Screening of crystals that contain indium for a prescribed minimum direct gap

Sought is the crystal among 11 crystals that contain indium with a minimum direct gap of 1.46 eV, within 0.04 eV. The minimum direct gap is calculated one candidate at a time with evGW0@r2SCAN in VASP. Prior to these calculations, the structures had been relaxed with r2SCAN. For each candidate, the known mean atomic mass is given in the following table.

| candidate | mean atomic mass (u) |
|---|---|
| Sc2In2P3F3 (C2) | 47 |
| InCu2BS4 (I-4) | 48 |
| InCu2BTe4 (I-4) | 95 |
| HfInAu (half-Heusler) | 163 |
| GaInCdO4 (R3m) | 52 |
| GaIn6P7 (R3) | 70 |
| AlIn2AsP2 (Cm) | 66 |
| MgIn2Se4 (I-42m) | 81 |
| TiInAu (half-Heusler) | 120 |
| In2TeSe (Fmmm) | 109 |
| LiInSe2 (I-42d) | 70 |

Among crystals that contain indium, a higher mean atomic mass has mostly been found together with a smaller minimum direct gap in earlier calculations, and the search is guided accordingly.

The search starts with AlIn2AsP2, for which 1.81 eV is obtained.

The result is too high. MgIn2Se4, whose mean atomic mass is higher at 81 u, follows and gives 2.32 eV.

The value for MgIn2Se4 departs from the target despite the rule of thumb, indicating that the mean atomic mass is not decisive by itself. The search proceeds. Since the value is too high, TiInAu is calculated next for its higher mean atomic mass of 120 u. The result is 1.43 eV.

With three runs made in total, this crystal is identified as the one sought.